The aim is to find which of 12 crystals that contain zinc has a band gap of 0.764 eV, to within 0.100 eV. The band gap is calculated for one candidate at a time with PBE in GPAW. Each candidate's formation energy is already known from earlier work and is given in the table below.

```
candidate	structure	formation energy (eV/atom)
Zn2In2O5	P6_3/mmc	-1.4208
Mg5ZnO6	P31m	-2.4195
V2Zn2O7	C2/m	-1.9715
Zn3TeO2	Imm2	-0.9052
YZn5	P6/mmm	-0.2928
ZnCuPd2Ir4B4	P1	-0.2623
MgZn3TeSe2S	Pm	-0.7415
Zn2Cd2Se3S	Fmm2	-0.6715
CsRbCaZnBr6	F-43m	-1.6601
Cu2ZnSnSe4	Ama2	-0.3397
ZnPdW6	P4/mmm	0.2328
CaZnPI	R3m	-0.9756
```

Earlier results for crystals that contain zinc show that those with a higher formation energy mostly have a smaller band gap, which guides the choice of candidate. Mg5ZnO6 is tried first and gives 2.953 eV. Since this lies above the target, the next candidate is Zn3TeO2, with a higher formation energy of −0.9052 eV/atom. It gives 0.000 eV. The last two results, joined by a straight line, reach the target at a formation energy of approximately −1.2970 eV/atom. The next candidate is therefore Zn2In2O5 (−1.4208 eV/atom), giving 0.762 eV. The search is complete after three runs, as this is the crystal sought.